**In-plane stress of GaP (wurtzite) tuned by biaxial strain in the (0001) plane**

The question was at which biaxial strain in the (0001) plane the in-plane stress of GaP (wurtzite) came to −1.6 GPa, within 0.3 GPa. This was answered by PET-OMat-S calculations in UPET. Settings available for the runs: -1.5, -0.75, +0.75 and +1.5 %. Nothing in between could be run.

Started at −1.5 %. Result: −2.8 GPa. The value so far was too low. Since more stretching needs more tensile stress, the next run used +0.75 %, on the side this pointed to, and gave 1.4 GPa.

The last two results, joined by a straight line, put the target near −0.86 %. The next run was at −0.75 %, the closest available, and gave −1.4 GPa. The search ended here, since the result was inside the tolerance. Total: three runs.

The runs were as follows, in the order they were done.

```
strain (%)	in-plane stress (GPa)
-1.5	-2.8
0.75	1.4
-0.75	-1.4
```